This page records a search among 13 crystals of space group Amm2 for a longitudinal speed of sound of 5.106 km/s, with a tolerance of 0.100 km/s. Each candidate is calculated in turn with PET-OMat-S in UPET 0.3.1.

The mean nearest-neighbour distance of each candidate is already known from earlier calculations and is listed below.

| candidate | mean nearest-neighbour distance (Å) |
|---|---|
| Ta2Nb3CN4 | 2.2377 |
| Cu5RhMo2 | 2.5697 |
| Ni5IrWMo | 2.5424 |
| InAgSe2 | 2.6225 |
| Ti3CoPt2Si2Ge | 2.4334 |
| Fe6CoPt | 2.4880 |
| Zn2CdCuO4 | 1.9897 |
| MnWB2 | 2.0385 |
| Ti2TaNiPd2Ge3 | 2.5016 |
| Zn3GaNi3Pb | 2.5376 |
| Hf2Co4Si3Ge | 2.3628 |
| Fe4Co2NiPt | 2.4800 |
| ZrNbAg2 | 2.7595 |

For crystals of space group Amm2, previous results suggest that the longitudinal speed of sound is usually lower when the mean nearest-neighbour distance is larger. This steers the search. For Hf2Co4Si3Ge, the first candidate, the calculated longitudinal speed of sound is 5.739 km/s. This is above the target, so we move to a crystal with a larger mean nearest-neighbour distance, namely Fe6CoPt (2.4880 Å), which gives 5.217 km/s. The linear estimate from the last two results is a mean nearest-neighbour distance of about 2.5146 Å. The closest remaining candidate is Ti2TaNiPd2Ge3, at 2.5016 Å, which gives 5.060 km/s. This crystal is the one sought, which ends the search after three runs.